The aim is to find the biaxial strain in the (0001) plane at which NiCu3 (R-3m) has a strain normal to the plane of -0.76 %, to within 0.10 %. I use PBEsol in VASP 6.6.1. Available settings: -2, -1, +1 and +2 %. Calculations at other settings are not possible.

At -2 %, the result is 1.41 %. So far the result is too high. Because a crystal that is stretched in a plane usually gets thinner across it, the next run used -1 %. It gives 0.71 %. Fitting a straight line to the last two runs, I expect the target near +1.1 %. The run at +1 %, the nearest option, gives -0.72 %. It matches the target of -0.76 % within the tolerance. Search complete.